This entry searches 11 crystals of space group R3 for an electronic permittivity of 4.76, allowing a deviation of 0.05. Each candidate is calculated separately with PBEsol in the unnamed code.

The table below gives, for each candidate, the band gap obtained in earlier calculations.

```json
[
  {"candidate": "NaZr2BiO6", "band gap (eV)": 3.200},
  {"candidate": "La2MgHfO6", "band gap (eV)": 4.346},
  {"candidate": "YIn3O6", "band gap (eV)": 1.969},
  {"candidate": "GaIn3O6", "band gap (eV)": 1.342},
  {"candidate": "ScIn3O6", "band gap (eV)": 2.141},
  {"candidate": "YAl3O6", "band gap (eV)": 5.006},
  {"candidate": "Al2GaInS6", "band gap (eV)": 1.626},
  {"candidate": "Y3InO6", "band gap (eV)": 3.601},
  {"candidate": "MgSc2HfO6", "band gap (eV)": 4.577},
  {"candidate": "Zn4SiGe3O12", "band gap (eV)": 2.057},
  {"candidate": "AlGa5N6", "band gap (eV)": 2.233}
]
```

Within crystals of space group R3, earlier calculations show that a lower electronic permittivity mostly accompanies a larger band gap. Candidates are chosen with this in mind. Starting with GaIn3O6, one obtains an electronic permittivity of 5.02. As the result exceeds the target, the next candidate should have a larger band gap. Al2GaInS6, with 1.626 eV, gives 8.62. The outcome for Al2GaInS6 departs from what the band gap would suggest, moving away from the target. With this in mind, the search is continued. As the result exceeds the target, the next candidate should have a larger band gap. YAl3O6, with 5.006 eV, gives 3.76. On a linear estimate from the two most recent results, the target corresponds to a band gap near 4.311 eV. The closest remaining candidate is La2MgHfO6, at 4.346 eV. Its result is 4.77. Its value lies within the tolerance, and this crystal is accordingly the one that was sought. The search required four runs.